This search looks for the strain along [0001] under uniaxial stress at which the transverse strain of ZrN (NiAs type) comes to −0.186 %, to within 0.020 %. PBEsol calculations, run in Quantum ESPRESSO 7.5. Only -1, -0.5, +0.5 and +1 % are open for calculation.

The starting run, at −1 %, yields 0.195 %.
As a crystal that is stretched in one direction usually shrinks across it, a value that is too high calls for a step toward −0.5 %. That run gives 0.097 %.
The last two runs put the target at about +0.94 % on a straight line. The closest setting, +1 %, gives −0.198 %.
This is within tolerance of the target, so the search ends.